**A search over the biaxial strain in the (0001) plane for a chosen minimum direct gap of Al3GaAs3P (R3m)**

For Al3GaAs3P (R3m), the goal is a minimum direct gap of 1.37 eV within 0.01 eV, and PBE calculations in VASP are used to find the biaxial strain in the (0001) plane that achieves it. Because the runs could be performed only at -2, -1, 0, +1 and +2 %, the search for the wanted value is restricted to these settings.

We begin at +1 %, which yields 1.16 eV. Since the value is too low and one point gives no direction, we try 0 % next, which yields 1.26 eV. The straight line through the two latest points crosses the target at about −1.1 %, and the nearest available setting, −1 %, yields 1.35 eV. Since the last change was in the right direction but too small, we go further to −2 % and obtain 1.41 eV. The search ended without a match. The target of 1.37 eV lies between the results for −2 % and −1 %, which are adjacent among the available settings, yet both miss it by more than the tolerance. The nearest result is 1.35 eV, for −1 %, and linear interpolation places the target at about −1.3 %.

Taken together, the runs form the sequence shown in the table below, from first to last.

```
strain (%)  minimum direct gap (eV)
1                              1.16
0                              1.26
−1                             1.35
−2                             1.41
```